The aim here is to find the pressure that gives ZnCdF4 (Cmmm) a lattice parameter c of 3.338 Å, within 0.006 Å. I ran the calculations with PBEsol+D3 in SIESTA. Runs can be done at 0, 3, 6, 9 and 12 GPa and at no other setting.

The search began at 9 GPa, with a result of 3.309 Å. The current value is too low. Pressure usually shortens the lattice parameters, so I chose 6 GPa as the next setting. It gave 3.316 Å.

A linear estimate from the last two runs points to about -3.4 GPa. I used 0 GPa, the closest available setting, and it gave 3.357 Å. A straight line through the last two runs reaches the target at about 2.8 GPa. The nearest setting available is 3 GPa, and it gave 3.327 Å. This search ended without a match. 0 GPa and 3 GPa are next to each other among the available settings, and their results enclose 3.338 Å, yet both fall outside the tolerance. I record 3 GPa as the closest, with 3.327 Å. Interpolating linearly between them puts the target at about 1.9 GPa.